A hunt through crystals that contain manganese for a given maximum atomic spin moment

We have 11 crystals that contain manganese and want one with a maximum atomic spin moment of 3.758 μB, give or take 0.050 μB. Each candidate gets its own LDA calculation in CP2K. All calculations start from crystal structures that PBEsol has already relaxed.

The following table collects the density of states near the Fermi level of each candidate, as known from earlier calculations.

```
candidate   structure  DOS within 0.2 eV of the Fermi level (states/eV per atom)
MnCo2Si       Heusler                                                      0.294
MnFeSeS           R3m                                                      0.490
La2MnAlO6        C2/m                                                      0.171
MnGa           P4/mmm                                                      0.468
Mn2Fe3           C2/m                                                      1.128
MnNi2Ge       Heusler                                                      0.636
Mn2GaCo4Si       R-3m                                                      0.397
MnSn            P2_13                                                      0.626
MnFeGe       P6_3/mmc                                                      0.810
Mn2Zn2SbAs       P4mm                                                      0.611
KMnCu3S4        P-43m                                                      0.553
```

The search draws on a trend in earlier results for crystals that contain manganese. Those with a higher density of states near the Fermi level mostly show a smaller maximum atomic spin moment. First up is MnSn, yielding 2.744 μB. To raise the value, we try La2MnAlO6, with a density of states near the Fermi level of 0.171 states/eV per atom, which is lower. It returns 3.721 μB. This is the crystal the search is after, found after two runs.